### Search over share of Te replaced by S for a target mean nearest-neighbour distance in InTe (single layer)

At which share of Te replaced by S does the mean nearest-neighbour distance of InTe (single layer) come to 2.66 Å, within 0.01 Å? Calculations with CHGNet 0.3.0 in the chgnet package are used to answer this. The available settings were limited to 0, 50, 75 and 100 %.

At 0 %, the first run yields 2.84 Å. A value above the target came from the very first run, which used an extreme setting. Only the settings on the opposite side are left, and 75 % is tried next, giving 2.61 Å. A straight line through the last two runs reaches the target at about 59 %. The nearest available setting is 50 %, which gives 2.65 Å. Here the target of 2.66 Å is met within the tolerance, after three runs in total.